This section asks one question. What strain along [110] under uniaxial stress gives ZrO2 (P4_2/nmc) an isotopically pure lattice thermal conductivity at 300 K of 3.92 W/(m K), within 0.09 W/(m K)? Runs with PBEsol in VASP settle it. The available settings are 0, +1, +2 and +3 %. No others can be used.

We start at 0 %. The result is 5.66 W/(m K). The search started from an extreme setting. That run gave a value that was too high. All remaining settings therefore lie on one side. The next choice was +2 %, which gave 4.47 W/(m K). A straight line through the last two runs reaches the target at about +2.9 %. The nearest available setting is +3 %. It gives 3.87 W/(m K). The result lies within the tolerance. No further runs are needed.